We look for the biaxial strain in the (001) plane that gives MnGa4 (Im-3m) a maximum atomic spin moment of 1.91 μB, to within 0.01 μB. Each run is an r2SCAN calculation in GPAW. For this search, the available settings are -1.2, 0, +1.2 and +2.4 %. Values in between cannot be calculated.

First try: -1.2 %. This gives 1.83 μB.

The first run used the setting at one end of the range. Its result was too low. Only settings on one side remain, so 0 % comes next. It gives 1.91 μB.

Close enough. The target of 1.91 μB is reached, and the search ends after two runs.